Setting the volume per atom of Co4Si3Ge (R3) through the strain along [11-20] under uniaxial stress

The task is set for Co4Si3Ge (R3). At which strain along [11-20] under uniaxial stress does its volume per atom come to 10.66 Å³, within 0.01 Å³? Calculations with LDA in CP2K 2026.2 are used to answer this. Runs are possible only at -1, 0, +1 and +2 %.

A first run at 0 % gives 10.61 Å³. +2 % is chosen next. The reason is that the current value is too low and stretching a crystal usually gives it more volume. The run at +2 % gives 10.71 Å³. The target is placed at about +1.0 % by a straight line through the last two runs. The run at +1 %, the nearest setting, gives 10.66 Å³. With this, the tolerance is met after three runs. No further runs are made.